At what biaxial strain in the (001) plane does the band gap of MgAlGaO4 (Imma) reach 3.87 eV, within 0.02 eV? Calculations with PBE in ABINIT are used to answer this. The available settings are limited to -2, -1, 0, +1 and +2 %.

At 0 %, the first run yields 3.75 eV. This falls short of the target. A second run at −2 % is needed to find the direction, and it gives 3.93 eV. A linear estimate from the last two runs places the target near −1.3 %. The closest setting that can be run is −1 %, and it gives 3.86 eV. The target value 3.87 eV is reached within the tolerance, which ends the search.